This search finds the shear strain between [001] and [110] for which MgO (rock salt) reaches a minimum direct gap of 4.552 eV, with a tolerance of 0.009 eV. Runs use PBE+D4 in VASP. The available settings are limited to 0, +1.5, +3 and +4.5 %. No other values can be run.

The first run, at 0 %, gives 4.677 eV. The first run already used a setting at the end of the range, and its value came out too high. That leaves only the settings on one side of it, so the next run uses +1.5 %. It gives 4.619 eV. A straight-line estimate gives about +3.2 %. The nearest setting, +3 %, yields 4.556 eV. That meets the target within the tolerance. The search stops here after three runs.

For reference, the runs described above are tabulated below in chronological order.

| strain (%) | minimum direct gap (eV) |
|---|---|
| 0 | 4.677 |
| 1.5 | 4.619 |
| 3 | 4.556 |